We need the biaxial strain in the (0001) plane that brings the density of Ta2C (CdI2 type) to 15.47 g/cm³, within 0.05 g/cm³. Runs are made with PBEsol in Quantum ESPRESSO. We can run at -2.4, -1.2, 0, +1.2 and +2.4 % and at no other setting.

Run 1 at 0 % gives 15.22 g/cm³. It is known that stretching a crystal usually lowers its density. The value is too low, so -2.4 % is the next setting. It gives 15.75 g/cm³. A straight line through the last two runs reaches the target at about -1.1 %. The nearest available setting is -1.2 %. It gives 15.48 g/cm³. That meets the target. -1.2 % gives 15.48 g/cm³. The search took three runs.